# Tuning the strain normal to the plane of CoNi2PdSi8 (Cm) by biaxial strain in the (001) plane

The task is to find the biaxial strain in the (001) plane for which the strain normal to the plane of CoNi2PdSi8 (Cm) equals 1.1 %, allowing 0.2 %. Runs are done with MACE-MPA-0 in MACE. Only -1.6, -0.8, +0.8 and +1.6 % can be run, and nothing else is available.

At +0.8 % the result is -1.0 %.
As the value is too low and a crystal that is stretched in a plane usually gets thinner across it, the search moves to -1.6 %. This gives 2.1 %.
Drawing a straight line through the last two points puts the target near -0.83 %. The closest setting on offer is -0.8 %. Result: 1.1 %.
That meets the target of 1.1 % within tolerance. No further runs needed.